Find, among 12 crystals that contain niobium, one with a formation energy of −1.355 eV/atom within 0.040 eV/atom. Each candidate is calculated in turn with LDA in GPAW.

Start from mean nearest-neighbour distance, known for each candidate from earlier calculations.

\begin{tabular}{lrr}
\hline
candidate & structure & mean nearest-neighbour distance (Å) \\
\hline
NbMoSe2S2 & P3m1 & 2.4514 \\
NbWO4 & I-4m2 & 1.9658 \\
TaNbN2 & P4/mmm & 2.1669 \\
NbCu3Te4 & P-43m & 2.5542 \\
K2TaNbS6 & P4/mmm & 2.5784 \\
KNbS3 & Amm2 & 2.4509 \\
NbN & zinc blende & 2.0238 \\
TaNbVC3 & P3m1 & 2.1402 \\
TaNbMo2 & Cmmm & 2.7227 \\
TiTaNbC3 & I4mm & 2.1484 \\
Ti3NbSi2Ge2 & Pmmm & 2.5742 \\
TiNbSiGe & Pm & 2.5102 \\
\hline
\end{tabular}

Use the trend found earlier for crystals that contain niobium: a larger mean nearest-neighbour distance mostly means a higher formation energy. Calculating NbMoSe2S2 first yields a formation energy of −0.985 eV/atom. This is too high, so a crystal with a smaller mean nearest-neighbour distance comes next: TaNbN2, with a mean nearest-neighbour distance of 2.1669 Å. It gives −1.371 eV/atom. The search ends here: this crystal is the one sought, after two runs.